The question was which of 15 crystals that contain potassium had a mean nearest-neighbour distance of 3.1702 Å, within 0.0500 Å. We calculated the mean nearest-neighbour distance one candidate at a time, with r2SCAN in VASP.

The table below lists the known mean atomic mass of each candidate.

| candidate | structure | mean atomic mass (u) |
|---|---|---|
| K3AuO | Pm-3m | 66 |
| KLuS2 | R-3m | 70 |
| KPbP | Imma | 92 |
| KIn2AsC | P4mm | 71 |
| K2As4S7 | C2/c | 46 |
| K6ZnS4 | P6_3mc | 39 |
| KMgNbWO6 | F-43m | 44 |
| CsKSn2P2 | P3m1 | 79 |
| K2TeBrF6 | Fm-3m | 40 |
| K2SnPbCl6 | P4/mmm | 62 |
| K3NaSe2O6 | P-3 | 33 |
| KLaTiO4 | P4/nmm | 41 |
| Rb2KBi | F-43m | 105 |
| KWO3 | cubic perovskite | 54 |
| Rb2KNbO8 | I-42m | 36 |

We relied on a trend seen in crystals that contain potassium. Where the mean atomic mass was higher, the mean nearest-neighbour distance was mostly larger too. The next candidate was picked on that basis. First came CsKSn2P2. Its mean nearest-neighbour distance was 2.8828 Å. Too low. The next candidate needed a higher mean atomic mass. KPbP had 92 u and gave 3.1900 Å. This crystal met the target of 3.1702 Å. The search ended.